# The formation energy of crystals of space group Pm: a search for a wanted value

Here we search 11 crystals of space group Pm for a formation energy of −2.55 eV/atom, allowing 0.08 eV/atom. The calculations use PBEsol in VASP 6.6.1 and treat one candidate at a time.

The following table gives the volume per atom for each candidate, as obtained in earlier calculations.

| candidate | volume per atom (Å³) |
|---|---|
| Zn3CdSeS3 | 21.3 |
| TiRuWMoO8 | 10.7 |
| HfTi2WO8 | 11.1 |
| Ni2IrSi2Ge | 12.6 |
| NbVIr2O8 | 10.7 |
| Pd3PtSiGe3 | 15.6 |
| AlGa5N6 | 11.2 |
| Al2Ga4SbN5 | 13.3 |
| Li4Mg2SiGeO8 | 10.5 |
| ZrTiWMoO8 | 11.4 |
| CoRu3Si3Ge | 13.2 |

The choice is guided by what earlier results show for crystals of space group Pm. Within this group, a larger volume per atom mostly comes with a higher formation energy.

The calculation for HfTi2WO8 comes first and gives −2.91 eV/atom. That lies below the target, so we look for a larger volume per atom. The choice is Ni2IrSi2Ge, whose volume per atom is 12.6 Å³, and the result is −0.47 eV/atom. The last two results give a linear estimate. The target should lie at a volume per atom of about 11.3 Å³. Among those left, ZrTiWMoO8 is closest at 11.4 Å³. It yields −2.54 eV/atom. That matches the target of −2.55 eV/atom, so this is the crystal we wanted, and the search is complete after three runs.